Which thickness of a film with (11-20) faces gives ZnGeN2 (R3m) the wanted mean nearest-neighbour distance

At what thickness of a film with (11-20) faces does the mean nearest-neighbour distance of ZnGeN2 (R3m) come to 1.8468 Å within 0.0002 Å? I determined this with r2SCAN calculations in VASP. The available runs cover 4.8, 6.4, 8 and 9.6 Å and nothing in between.

I start at 4.8 Å and get 1.8237 Å. My first run used a setting at one end of the available range, and the value came out too low. That left only the settings on one side. I ran 8 Å next, and it gave 1.8461 Å.

Since the last step fell short, I continue to 9.6 Å and get 1.8467 Å. That is close enough, so no further runs were needed.

Below is the full set of runs mentioned above, from first to last.

```json
[
  {"thickness (Å)": 4.8, "mean nearest-neighbour distance (Å)": 1.8237},
  {"thickness (Å)": 8, "mean nearest-neighbour distance (Å)": 1.8461},
  {"thickness (Å)": 9.6, "mean nearest-neighbour distance (Å)": 1.8467}
]
```